Search among crystals that contain boron for a target minimum direct gap

Which of 9 crystals that contain boron has a minimum direct gap of 4.35 eV, within 0.10 eV? The minimum direct gap is calculated with HSE06 in the unnamed plane-wave code, one candidate at a time. These calculations use geometries relaxed earlier with PBE+D3(BJ). The mean atomic mass of each candidate is already known:

```
candidate  structure  mean atomic mass (u)
AlBN2           Amm2                 16.45
AlB5N6          Amm2                 13.76
AlB3P4         P-6m2                 22.91
AlB3P2N2        Pmm2                 18.67
B4PN3           Pmm2                 14.53
B4AsN3          Pmm2                 20.02
B4PN3          P-6m2                 14.53
AlB3As4        P-6m2                 44.89
AlB3N4         P-6m2                 14.43
```

Earlier results for crystals that contain boron show that those with a higher mean atomic mass mostly have a smaller minimum direct gap. Used this to choose the next candidate. First candidate: B4AsN3, minimum direct gap 1.36 eV. Too low, so next a crystal with a lower mean atomic mass: AlB5N6 (mean atomic mass 13.76 u), which gives 4.40 eV. Match found: this is the crystal that was looked for. Search closed.